**Picking a crystal from crystals of space group P-6m2 by its volume per atom**

I looked for a crystal among 12 crystals of space group P-6m2 with a volume per atom of 37.2 Å³, give or take 2.0 Å³. Each candidate was calculated in turn with PBE in the unnamed code.

I had the mean atomic mass for every candidate beforehand. Here it is:

| candidate | mean atomic mass (u) |
|---|---|
| Ba | 137.3 |
| Hf4Al3Cl | 103.8 |
| Be3Cd2O3 | 37.5 |
| HfGa2SeS2 | 76.8 |
| NaInCd | 83.4 |
| Mn2AlCu3 | 54.6 |
| Li2Mo3Sb | 70.6 |
| ScGaTeSe2 | 80.0 |
| Ni3Si | 51.0 |
| Sb | 121.8 |
| In2TeS | 97.3 |
| Ni3Cu | 59.9 |

Earlier results for crystals of space group P-6m2 show that those with a higher mean atomic mass mostly have a larger volume per atom. I used this to guide the choice.

I started with Be3Cd2O3, which gives 14.3 Å³. That is too low, so next is a crystal with a higher mean atomic mass: Li2Mo3Sb, with 70.6 u. It gives 36.6 Å³. That matches the target of 37.2 Å³ within the tolerance, so this crystal is the one, found after two runs.